## Selecting from sheets that contain antimony by ionisation energy

The question is which of 14 sheets that contain antimony has an ionisation energy of 5.171 eV, within 0.060 eV. The ionisation energy is calculated with r2SCAN in VASP, one candidate at a time. All structures used here had previously been relaxed with PBE. Earlier calculations give the band gap of each candidate, as listed in the table below.

```
candidate      band gap (eV)
Bi2Sb2Te3SeS2            0.9
Sb2Te3                   0.9
MnSb2Te2Se2              0.8
BiSb3Te2Se4              1.1
BiSb3Te2Se2S2            1.1
Ge2Sb2S5                 0.8
BiSbI6                   2.6
BiSbTe3                  1.0
Bi2Sb4Te3Se6             0.9
MgSbSe3                  1.4
Sb2Se3                   1.0
Sb2S3                    1.4
MgSbS3                   1.8
GeSnSb4Te8               0.7
```

The choice is guided by earlier results for sheets that contain antimony, in which the ionisation energy is mostly higher where the band gap is larger. First, MgSbS3 is calculated, giving 6.626 eV. Since the result lies above the target, the next candidate should have a smaller band gap. The choice is GeSnSb4Te8 (0.7 eV), giving 4.866 eV. Since the result is too low, BiSbTe3 is taken next, with its larger band gap of 1.0 eV. It gives 5.369 eV. Since the result is too high, MnSb2Te2Se2 is taken next, with its smaller band gap of 0.8 eV. It gives 5.206 eV. This crystal is therefore the one sought, found after four runs.